Screening crystals that contain cadmium for a target volume per atom

The search covers 12 crystals that contain cadmium, with a target volume per atom of 23.28 Å³ and a tolerance of 0.40 Å³. The volume per atom of one candidate at a time is calculated with LDA in CP2K.

The mean atomic mass of each candidate is already known and is listed below.

| candidate | structure | mean atomic mass (u) |
|---|---|---|
| CdCl2 | R-3m | 61.1 |
| CdSiP2 | P3m1 | 50.6 |
| CdHgSeS | R3m | 106.0 |
| CsCdCl3 | cubic perovskite | 70.3 |
| Ga2CdTe4 | I-4 | 108.9 |
| Cd4HgTe4S | Imm2 | 119.3 |
| Cd2HgS3 | P3m1 | 86.9 |
| MgCdTe2 | Pmc2_1 | 98.0 |
| Cd3Hg2Te3S2 | Cm | 118.5 |
| CdHg3O4 | Pm | 97.3 |
| Mg2Cd2Te3Se | Pmmm | 91.9 |
| Cd2GeSnAs4 | Aem2 | 89.5 |

In earlier results for crystals that contain cadmium, the volume per atom is mostly larger when the mean atomic mass is higher. This relation is used to select the next candidate. First, Cd4HgTe4S is calculated. Its volume per atom is 31.57 Å³. Too high. Moving to a lower mean atomic mass, the next candidate is Cd2HgS3 (86.9 u), with a result of 24.52 Å³. The result is too high. The next candidate, CsCdCl3, has a lower mean atomic mass (70.3 u) and gives 27.40 Å³. The result of CsCdCl3 did not follow the working rule and moved away from the target. Other factors besides the mean atomic mass are involved, and further candidates are calculated. Since the value exceeds the target, a crystal with a lower mean atomic mass is chosen next. This is CdSiP2, at 50.6 u, which gives 20.89 Å³. A straight line through the last two results puts the target at a mean atomic mass of about 57.8 u. Of the remaining candidates, CdCl2 comes nearest (61.1 u) and gives 23.44 Å³. The target of 23.28 Å³ is met by CdCl2, at 23.44 Å³. The search took five runs.